### Target band gap in crystals of space group R-3: a candidate search

The question is which of 10 crystals of space group R-3 has a band gap of 6.57 eV, within 0.20 eV. The band gap is calculated for one candidate at a time with HSEsol in VASP. Prior to these calculations, the geometries were relaxed using another method, PBE.

The following table lists the mean atomic mass of the candidates, which is known beforehand.

| candidate | mean atomic mass (u) |
|---|---|
| CdSnO3 | 55.8 |
| La2HfPbO6 | 76.0 |
| ScAlO3 | 24.0 |
| YScB2O6 | 25.1 |
| CdPtF6 | 52.7 |
| CaSnO3 | 41.4 |
| LaIrPb2O6 | 84.2 |
| MgHfO3 | 50.2 |
| Na2HfWO6 | 50.4 |
| La2GaInO6 | 55.8 |

For crystals of space group R-3, earlier results show that a higher mean atomic mass mostly goes with a smaller band gap. This was used to guide the choice.

The search begins with La2HfPbO6. Its band gap comes out as 3.55 eV. As the result is below the target, MgHfO3 was chosen next for its lower mean atomic mass (50.2 u). This gives 6.65 eV. This crystal is thus the one that was sought, found after two runs.